The task was to find the biaxial strain in the (010) plane at which the density of Si3Ge (Pmn2_1) reached 3.14 g/cm³, within 0.01 g/cm³. This was determined with PBEsol calculations in GPAW. Runs were possible only at -1.5, 0, +1.5 and +3 %.

The first run, at +1.5 %, gave 3.07 g/cm³.

Because stretching a crystal usually lowers its density, and because the value so far was too low, the search continued with -1.5 %. This run gave 3.21 g/cm³.

A straight-line estimate through the last two results gave roughly 0.0 %. Rounded to the nearest available setting, 0 %, this yielded 3.14 g/cm³.

This was within the tolerance, and the search ended after three runs.